### Selecting from crystals of space group P6/mmm by volume per atom

The target is a volume per atom of 26.17 Å³ within 0.80 Å³. Candidates are 16 crystals of space group P6/mmm, calculated successively with PBE in VASP. Known values of mean atomic mass for all candidates are given below.

```
candidate	mean atomic mass (u)
CaSc2	43.33
As3Te	88.09
LiPb2	140.45
Be3SnCl2	36.11
AlCl2F	29.22
PbB10	28.66
NaGa2	54.15
BiH2	70.33
Fe2Rh	71.53
WSiB4	42.53
Al3BP4	26.96
V2Br	60.60
Ga2AsSe4	75.75
PrIrH2	83.79
InSe	96.90
YMo6	94.94
```

Guided by earlier results, in which crystals of space group P6/mmm with a higher mean atomic mass mostly show a larger volume per atom, the search proceeds accordingly.

1. For Be3SnCl2, the first candidate, the volume per atom is 19.70 Å³.
2. The result falls short of the target. Next is V2Br, with a higher mean atomic mass of 60.60 u, which yields 16.14 Å³.
3. The step to V2Br went the wrong way, showing that the mean atomic mass is not all that counts. We continue. To raise the result, the next candidate has a higher mean atomic mass: InSe at 96.90 u, yielding 28.15 Å³.
4. From a straight line through the last two points, the target lies at a mean atomic mass near 90.92 u. We calculate As3Te (88.09 u) and obtain 30.61 Å³.
5. The result of As3Te moved away from the target, against the rule of thumb, so the mean atomic mass is not all that counts. The search continues. Since the value lies above the target, we turn to BiH2, whose mean atomic mass is lower at 70.33 u. It gives 25.82 Å³.

With this result, the crystal matching 26.17 Å³ is found.